Locating the strain along [010] under uniaxial stress at which TiNbSi2 (Immm) reaches a set volume per atom

The aim is to find the strain along [010] under uniaxial stress at which TiNbSi2 (Immm) has a volume per atom of 14.895 Å³, to within 0.010 Å³. Calculations use PET-MAD-S 1.6 in UPET. We can run the calculation at -3.6, -2.4, -1.2 and 0 %, but not at any other setting.

A first run at 0 % yields 15.107 Å³. The current result is too high, and stretching a crystal usually gives it more volume. The search accordingly continues with -1.2 % and obtains 14.992 Å³. A linear estimate from the last two runs puts the target near -2.2 %. We run at -2.4 %, the closest available setting, and obtain 14.901 Å³. This meets the target: at -2.4 % the value is 14.901 Å³, after three runs.

All runs so far are collected below in the order they were carried out.

| strain (%) | volume per atom (Å³) |
|---|---|
| 0 | 15.107 |
| -1.2 | 14.992 |
| -2.4 | 14.901 |